Band gap of Mo2TeSe2S (P3m1) as a function of biaxial strain in the (0001) plane

This run series determines the biaxial strain in the (0001) plane at which the band gap of Mo2TeSe2S (P3m1) reaches 0.70 eV, within 0.03 eV. Each run is an HSE06 calculation in PySCF. The crystal structures were relaxed beforehand with r2SCAN+rVV10. Runs are possible only at the following settings: 0, +1, +2 and +3 %.

At 0 %, the first run gives 0.89 eV. An extreme setting was used first. Its result is too high. This leaves the settings on one side only. The workflow selects +2 % from them and obtains 0.51 eV.

The last two results define a straight line. This line meets the target at about +1.0 %. The next run uses the nearest setting, +1 %, and gives 0.69 eV. The result is close enough to the target. The search finishes after three runs.